The question here is which biaxial strain in the (0001) plane brings the minimum direct gap of SiO2 (P3_121) to 8.067 eV, within 0.006 eV. We answer it with HSE06@PBE calculations in GPAW. These calculations start from structures that had already been relaxed with another method, PBEsol. Results can be obtained for -3, -2, -1 and 0 % and nothing in between.

The search opens at 0 %, with a result of 7.987 eV. The opening run sat at one end of the range of settings, and its value was too low. With only one direction left to explore, we move to -1 %, which produces 8.030 eV.

Drawing a straight line through the last two results puts the target near -1.9 %. We take -2 %, the closest setting on offer, and get 8.070 eV. The run at -2 %, with 8.070 eV, meets the target, and the search ends after three runs.